Target: a mean nearest-neighbour distance of 2.4998 Å for TiCoSb (half-Heusler), within 0.0030 Å. The setting varied is biaxial strain in the (111) plane, and each run is carried out with PBEsol in VASP. Calculations can be carried out only at -3, -2, -1 and 0 %, so any answer is restricted to these settings.

The search begins with a run at -3 %. The result is 2.4606 Å. At this point the result is too low. It is known that stretching a crystal usually moves its atoms apart, so the search moves to -2 %, obtaining 2.4798 Å. The last two runs, joined by a straight line, point to about -1.0 %. Running at the nearest available setting, -1 %, gives 2.4992 Å. This meets the target of 2.4998 Å within the tolerance, which concludes the search.